## How to find the biaxial strain in the (001) plane that gives VRuO4 (Cmmm) a wanted density

Here we search for the biaxial strain in the (001) plane that gives VRuO4 (Cmmm) a density of 6.018 g/cm³, with a tolerance of 0.005 g/cm³, by running PBEsol+U calculations in VASP. Runs are available at -1, -0.5, 0, +0.5 and +1 % and at no other settings.

To begin, we try 0 %. The result is 5.975 g/cm³.

Our current value is too low. Because stretching a crystal usually lowers its density, the next run uses -0.5 %, and the result is 5.998 g/cm³.

Drawing a straight line through the last two results, we expect the target near -0.93 %. We run at -1 %, the closest setting we can use, and get 6.017 g/cm³.

With 6.017 g/cm³ at -1 %, the target is met, and the search is done after three runs.